You wanted to know which of the 13 crystals of three elements has a band gap of 0.524 eV, within 0.090 eV. Since the band gap has to be calculated for one candidate at a time, I ran them one after another with PBEsol in GPAW. I should add that the structures used here had already been relaxed with r2SCAN.

Below is a table of the candidates with their mean atomic mass, known in advance.

```
candidate         mean atomic mass (u)
Hf7TiC5 (Cm)                       104
Zr3Ge3N8 (R-3m)                     43
Ti2WGe6 (C222)                      79
Hf3Ge3N8 (Pm)                       62
Zn3CoF8 (C2/m)                      34
MgZn2S3 (Cm)                        42
In6Sb5As (Cm)                      114
ZnGa2S4 (I-4)                       48
Ba2CuTe3 (P-6)                     120
Pb2TeS (P4/mmm)                    144
Y2Mg3As4 (P-43m)                    61
NbWO5 (I4mm)                        51
ZnIn2Se4 (I-42m)                    87
```

The choice was guided by earlier results for crystals of three elements, where those with a higher mean atomic mass mostly have a smaller band gap.

1. To begin with I took NbWO5, which gave 0.000 eV.
2. Since the result was below the target, I moved to Zn3CoF8, with a lower mean atomic mass of 34 u, and got 0.485 eV.

That matches 0.524 eV, so this crystal is the one the search was after.